Selecting from crystals of the CsCl type a crystal of given elastic constant C12

There are 14 crystals of the CsCl type to choose from, and the aim is an elastic constant C12 of 186 GPa, within 7 GPa. Each candidate's elastic constant C12 is computed separately at the MACE-MPA-0 level in MACE 0.3.16.

Earlier calculations give the volume per atom of each candidate, as listed in the table below.

| candidate | volume per atom (Å³) |
|---|---|
| TaW | 17.09 |
| LiPb | 22.85 |
| CaHg | 27.51 |
| NbMo | 16.90 |
| HfAu | 19.73 |
| AlPt | 14.58 |
| FePt | 14.49 |
| TiAu | 17.48 |
| FeRh | 13.72 |
| AlCu | 13.23 |
| TiAg | 17.78 |
| TiCu | 14.60 |
| MgRh | 15.40 |
| ZnNi | 12.07 |

Which candidate to try is decided with reference to crystals of the CsCl type, for which earlier work shows that a larger volume per atom is mostly accompanied by a lower elastic constant C12. The first candidate is TiAu, whose elastic constant C12 comes out at 124 GPa. As the result falls short of the target, the next candidate should have a smaller volume per atom. FeRh, with 13.72 Å³, yields 182 GPa. This crystal therefore meets the requirement, and the search is complete.